The question was which of 9 crystals that contain selenium had a Fermi velocity of 5.9 ×10⁵ m/s, within 0.2 ×10⁵ m/s. I calculated the Fermi velocity for one candidate at a time with PBE+D3 in CP2K. The table below gives the known mean atomic mass of each candidate.

```
candidate           mean atomic mass (u)
LuSe (rock salt)                   127.0
Ag2TeSe (R-3m)                     105.6
CdSe (rock salt)                    95.7
Cu2SeBr (R3m)                       71.5
Ag2PSe (R-3m)                       81.4
InSe (P6_3/mmc)                     96.9
Ag2SeS (R-3m)                       81.7
InSe (zinc blende)                  96.9
LaSe (rock salt)                   108.9
```

I relied on a trend seen in earlier results for crystals that contain selenium: a higher mean atomic mass mostly came with a higher Fermi velocity.

First I calculated CdSe. Its Fermi velocity was 4.2 ×10⁵ m/s. Since the value was too low, I went for LaSe, with a higher mean atomic mass of 108.9 u. It came out at 8.3 ×10⁵ m/s. Since the value was too high, I went for InSe (P6_3/mmc), with a lower mean atomic mass of 96.9 u. It came out at 6.0 ×10⁵ m/s. That was within the tolerance of the target, so this crystal was the one I was looking for.